# Candidates among crystals that contain carbon for a chosen band gap

Which of 9 crystals that contain carbon has a band gap of 1.111 eV, to within 0.200 eV? Each candidate is calculated in turn with LDA in Quantum ESPRESSO 7.5. All structures used here had previously been relaxed with HSE06+D3. Each candidate's mean atomic mass is available beforehand and is given in the table.

| candidate | structure | mean atomic mass (u) |
|---|---|---|
| CO2 | Cmce | 14.7 |
| Se2C | Pnma | 56.7 |
| CS2 | Pbcn | 25.4 |
| Te2C | Pnma | 89.1 |
| H3CF | P2_1/c | 6.8 |
| H4SeCN2 | P2_12_12 | 15.4 |
| CF4 | C2/c | 17.6 |
| CO2 | P4_2/mnm | 14.7 |
| CO2 | Pnma | 14.7 |

Earlier results for crystals that contain carbon show that those with a higher mean atomic mass mostly have a smaller band gap, which guides the choice of candidate.

The first calculation, for CF4, gives a band gap of 9.064 eV. The value is above the target. The next candidate has a higher mean atomic mass: Te2C, at 89.1 u, which gives 0.993 eV. This is the crystal that matches 1.111 eV, so the search finishes here.